To establish the pressure that gives ZnCO3 (R-3c) a lattice parameter a of 4.5981 Å, within 0.0050 Å, a series of PBEsol calculations is run in Quantum ESPRESSO. Calculations are available only at 0, 5, 10, 15 and 20 GPa.

The first run, at 0 GPa, gives 4.6588 Å.

The value obtained so far is too high. Since pressure usually shortens the lattice parameters, the next setting is 10 GPa, which gives 4.5961 Å.

This satisfies the tolerance. The search therefore ends, having required two runs in total.

By interpolation between the runs, the exact target of 4.5981 Å would correspond to about 9.68 GPa.